## A hunt through crystals that contain selenium for a given minimum direct gap

The search covers 12 crystals that contain selenium. The goal is a minimum direct gap of 4.836 eV, within 0.100 eV. One by one, candidates get an MS2 calculation in VASP. The crystal structures were relaxed beforehand with a different method, PBE.

One property is known from the start: the mean atomic mass. The table lists it for every candidate.

```
candidate    structure  mean atomic mass (u)
ZnPbSeS           Pmm2                    96
K2Ge2Se5        P2_1/m                    69
Mg2SeS            P3m1                    40
Pb2SeS            R-3m                   131
MgZn5Cd2Se8       P3m1                    75
Cd7SeS6            R3m                    76
TiPbSe3           Amm2                    98
Ca2SeSO6        Pmn2_1                    29
FeTeSe          Pmn2_1                    87
Ge5Te2SeS2        I4mm                    76
BiSeCl            Pnma                   108
GeSnTeSe           R3m                    99
```

Earlier results for crystals that contain selenium show a pattern. Those with a higher mean atomic mass mostly have a smaller minimum direct gap. This guides the choice of the next candidate.

The search begins with MgZn5Cd2Se8. The calculation gives 1.254 eV. The result is below the target. We turn to a crystal with a lower mean atomic mass: Ca2SeSO6, at 29 u. Its result is 4.851 eV. This crystal is the one that was sought, and the search stops.